The question is which of 13 crystals that contain potassium has a density of 2.67 g/cm³, to within 0.10 g/cm³. We answer it with PET-OMAD-S calculations in UPET 0.3.1, one candidate at a time. The table below lists the mean atomic mass of each candidate, which is known beforehand.

```
candidate          structure  mean atomic mass (u)
KCd4P3                  R-3m                 72.71
KHgAs               P6_3/mmc                104.87
KCl                CsCl type                 37.27
CsKAgAuCl6             F-43m                 68.95
K2SnCl6               P4/mnc                 45.51
K2TaCl6                Fm-3m                 52.43
K2GaAgCl6              Fm-3m                 46.85
KMgCl3      cubic perovskite                 33.95
K2PtC2                 P-3m1                 59.46
KAlO2                  Fd-3m                 24.52
K5NaSe3                P-62m                 50.60
CsKI2                 P4/mmm                106.45
K2S3                  Cmc2_1                 34.88
```

Among crystals that contain potassium, a higher mean atomic mass mostly goes with a higher density in earlier results. We use this trend to choose the next candidate.

A first calculation for KAlO2 gives 2.53 g/cm³. Being below the target, this points to a crystal with a higher mean atomic mass, and KMgCl3, at 33.95 u, yields 2.34 g/cm³. For KMgCl3, the value departs from the target instead of approaching it, so mean atomic mass only partly guides the choice. We proceed with further candidates. Being below the target, this points to a crystal with a higher mean atomic mass, and KCl, at 37.27 u, yields 2.37 g/cm³. This is too low, so we turn to a crystal with a higher mean atomic mass: K2SnCl6, with 45.51 u, gives 2.74 g/cm³. This crystal meets the requirement, and no further candidates need checking.